Which of 8 crystals that contain carbon has a transverse speed of sound of 4.06 km/s, within 0.10 km/s? The transverse speed of sound is calculated with PET-MAD-S 1.6 in UPET, one candidate at a time.

The mean atomic mass of each candidate is already known:

| candidate | structure | mean atomic mass (u) |
|---|---|---|
| TaNbC2 | Imm2 | 74 |
| TaSi2C3 | P3m1 | 46 |
| La3InC | Pm-3m | 109 |
| SiC7 | P-43m | 14 |
| ZrV5CN5 | P3m1 | 36 |
| Hf2TiNbC4 | C2/m | 68 |
| Nb5MoP3C3 | P3m1 | 57 |
| V4C | Pm-3m | 43 |

The mean atomic mass serves as a guide here, since earlier results for crystals that contain carbon show that a higher mean atomic mass mostly comes with a lower transverse speed of sound.

1. The calculation for TaNbC2, the first candidate, yields 2.91 km/s.
2. The value falls short of the target, so the next candidate has a lower mean atomic mass. Nb5MoP3C3, at 57 u, gives 3.92 km/s.
3. From the last two results, a linear estimate puts the target near a mean atomic mass of 55 u. The next candidate is therefore TaSi2C3, with 46 u. It gives 4.42 km/s.

The search stops here. To reach the target of 4.06 km/s, the crystal should have a mean atomic mass between 46 u and 57 u. No untried candidate lies in this window. The nearest value came from Nb5MoP3C3: 3.92 km/s.